### Finding the share of Cl replaced by I that gives CsCl (CsCl type) the right Debye temperature

At what share of Cl replaced by I does CsCl (CsCl type) arrive at a Debye temperature of 122.6 K, give or take 2.0 K? The search below answers this with PBE calculations in SIESTA. Because runs can only be performed at 0, 25, 50, 75 and 100 %, the question comes down to choosing among these settings.

At 25 %, the opening run comes out at 144.6 K. The result lies above the target. To find out which way to go, a second run is made at 0 %, and it gives 164.1 K. A straight line through the last two runs reaches the target at about 53 %. The nearest available setting is 50 %, which gives 136.3 K. On a linear estimate, the target lies at about 75 %. The nearest setting that can be used is 75 %, and it gives 126.9 K. The last step went the right way but not far enough, so the next run goes further, to 100 %. It gives 121.4 K. This result is close enough to the target of 122.6 K, and the search stops.

The following table brings all of the runs together, keeping the order in which they were done.

```
share replaced (%),elastic Debye temperature (K)
25,144.6
0,164.1
50,136.3
75,126.9
100,121.4
```